Question: at which thickness of a film with (100) faces does the band gap of Y2ScInN4 (I-4m2) reach 1.05 eV, within 0.01 eV? Answered by calculations with LDA in VASP. The geometries used here come from a relaxation with PBE. Runs can be made only at 4.8, 7.2, 9.6 and 12 Å.

At 4.8 Å, the first run gives 0.98 eV.

The starting setting was at one end of the range, and it fell short. Hence only settings on the opposite side are left, and 9.6 Å is tried next, giving 1.05 eV.

1.05 eV at 9.6 Å is within the tolerance. Search finished after two runs.